Search over biaxial strain in the (001) plane for a target volume per atom of ScN (rock salt)

The task was to determine at which biaxial strain in the (001) plane ScN (rock salt) has a volume per atom of 11.77 Å³ to within 0.02 Å³. I answered it with SCAN runs in VASP. In this setup, runs are possible only at 0, +0.8, +1.6 and +2.4 %.

I started at 0 % and obtained 11.34 Å³. The value so far is too low. Since stretching a crystal usually gives it more volume, I moved to +1.6 %, which gave 11.64 Å³. The linear estimate from the two latest runs is +2.29 %. Taking the nearest setting, +2.4 %, I obtained 11.78 Å³. The result lies within the tolerance of the target, so no further runs are needed.